**Searching crystals of space group C2/m that contain gold for a wanted mean nearest-neighbour distance**

The task is to find which of 15 crystals of space group C2/m that contain gold has a mean nearest-neighbour distance of 2.651 Å, within 0.030 Å. For this, the mean nearest-neighbour distance of one candidate after another is calculated with r2SCAN, using the unnamed code. The table below gives the known mean atomic mass of all candidates.

| candidate | mean atomic mass (u) |
|---|---|
| Y2ScAu3O6 | 75.8 |
| Tl2CuAuO2 | 116.9 |
| NiAu3 | 162.4 |
| In2NiAu | 121.3 |
| TlAu7O4 | 137.3 |
| InAu7O4 | 129.8 |
| BaAuO2 | 91.6 |
| Cu3AuSn4 | 107.8 |
| Rb2CuAuO2 | 77.2 |
| LiAu7O4 | 120.8 |
| Ag2Au3Sn | 154.2 |
| Cu3Au5Sn8 | 132.8 |
| Cu3Au4PdSn4 | 130.0 |
| NiCuAu2Sn4 | 123.9 |
| GaInAu2O4 | 80.3 |

Among crystals of space group C2/m that contain gold, a higher mean atomic mass has mostly been found together with a larger mean nearest-neighbour distance in earlier results. The search is guided by this rule.

1. The calculation is first made for Cu3Au4PdSn4, giving 2.700 Å.
2. This result is too high, so a crystal with a lower mean atomic mass is chosen next: NiCuAu2Sn4, whose mean atomic mass is 123.9 u. It gives 2.623 Å.

Since the result is close enough to the target, 2.651 Å, this crystal is taken as the answer.